Which of 12 crystals of three elements has a longitudinal speed of sound of 8.0 km/s, within 0.3 km/s? We calculate the longitudinal speed of sound with AM05 in SIESTA, one candidate at a time.

We already have the mean atomic mass for all candidates, as listed below.

```
candidate	structure	mean atomic mass (u)
Cu3AgO2	R-3m	55
GaBP2	P-4m2	36
HfSF2	P4/mmm	62
TiSnO3	P4mm	43
TiSiO4	Cmmm	23
CuAgBr2	P-4m2	83
AlB3P4	P-43m	23
ZnIn2O4	spinel	51
YAlN2	R-3m	36
NbCu3S4	P-43m	51
SiCO4	F-43m	17
MgSn2Bi2	R-3m	136
```

Among crystals of three elements, earlier results suggest that the longitudinal speed of sound is mostly lower when the mean atomic mass is higher. The search makes use of this trend.

First, we calculate CuAgBr2. The result is 2.9 km/s.

The value lies below the target. We therefore choose a crystal with a lower mean atomic mass, namely TiSiO4 (23 u), which gives 10.3 km/s.

Drawing a straight line through the previous two points, the target should be near a mean atomic mass of 42 u. The nearest remaining candidate is TiSnO3, at 43 u, which gives 4.7 km/s.

Since the result is below the target, we look for a lower mean atomic mass. GaBP2, at 36 u, gives 7.8 km/s.

With a result this close to 8.0 km/s, this crystal is the answer, found after four runs.